At which strain along [111] under uniaxial stress does the density of LaAlO3 (cubic perovskite) reach 6.37 g/cm³, within 0.01 g/cm³? This is answered with PW91 calculations in GPAW. Calculations can be carried out only at the following settings: -1.6, -0.8, 0, +0.8 and +1.6 %.

At 0 %, the first run gives 6.40 g/cm³.

Physically, stretching a crystal usually lowers its density. The value so far being too high, the next run uses +0.8 % and produces 6.37 g/cm³. The search is complete, since this value is within the tolerance.